Using VASP 6.6.1 at the r2SCAN level, we searched for the biaxial strain in the (010) plane giving SiO2 (C222_1) a volume per atom of 15.38 Å³, within 0.03 Å³. We can carry out calculations at 0, +0.8, +1.6 and +2.4 %, and at no other settings.

The first run, at +0.8 %, gives 15.16 Å³. Because stretching a crystal usually gives it more volume, a result that is too low calls for a move towards +2.4 %. That run gives 15.59 Å³. Drawing a straight line through the last two results suggests about +1.62 %. The nearest setting we can use is +1.6 %, giving 15.37 Å³. That meets the tolerance, and the search finishes after three runs.

The full sequence of runs is set out below in the order in which they were made.

```
strain (%)  volume per atom (Å³)
0.8                        15.16
2.4                        15.59
1.6                        15.37
```